The question for ZrMoTeSe3 (P3m1) is this: at which biaxial strain in the (0001) plane does its density of states near the Fermi level come to 0.39 states/eV per atom, within 0.01 states/eV per atom? Calculations with r2SCAN in GPAW 26.7.0 will tell us. All crystal structures had first been relaxed with r2SCAN+rVV10, and the calculations were then carried out on those structures. The calculations, however, can be carried out only at -2.4, -1.6, -0.8 and 0 %, so any answer has to come from among these settings.

Starting at 0 %, we obtain 0.33 states/eV per atom. The first run was made at one end of the range of settings, and its value came out too low. Only settings on one side of it are left to try, so we turn next to -1.6 %, which gives 0.38 states/eV per atom. With 0.38 states/eV per atom at -1.6 %, the target of 0.39 states/eV per atom is reached, and the search ends after two runs.